At which biaxial strain in its plane does the film height of Nb2PdTe6 (single layer) reach 4.30 Å, within 0.01 Å? This is determined here through r2SCAN calculations in VASP. Calculations are available only at the following settings: -1.5, -0.75, 0, +0.75 and +1.5 %.

The first run, at −0.75 %, gives 4.27 Å.

The first value lies below the target. To determine which way to proceed, a second calculation is made at −1.5 %, giving 4.30 Å.

This meets the target within the tolerance. The search concludes after two runs.